The task is to find, among 13 crystals that contain vanadium, a crystal whose density is 3.2 g/cm³ within 0.3 g/cm³. I run LAK in VASP for one candidate after another.

The mean atomic mass is known for all candidates. The table below shows it.

| candidate | structure | mean atomic mass (u) |
|---|---|---|
| VAlNi2 | Heusler | 48.8 |
| TaNb2VO8 | Cmmm | 45.5 |
| VAu | P4/nmm | 124.0 |
| V2O5 | Pmmn | 26.0 |
| TaVSi2 | Pmmm | 72.0 |
| VN | WC type | 32.5 |
| LiVCu2S4 | P-42m | 39.2 |
| VNi3 | I4/mmm | 56.8 |
| Ta2VMo3 | P4/mmm | 116.8 |
| Li3VS4 | P-43m | 25.0 |
| TaVO4 | I-4m2 | 49.3 |
| VWCN | R3m | 65.2 |
| TiVRu2 | Heusler | 75.2 |

For crystals that contain vanadium, a higher mean atomic mass has mostly gone with a higher density in earlier results, and this guides my choice.

For VN, the first candidate, I get a density of 6.2 g/cm³. The result is above the target. I therefore choose Li3VS4, with a lower mean atomic mass of 25.0 u, and get 1.6 g/cm³. From a linear estimate through the last two results, I expect the target near a mean atomic mass of 27.6 u. The closest remaining candidate is V2O5, at 26.0 u. It yields 3.4 g/cm³. With this result I have found the crystal I was looking for.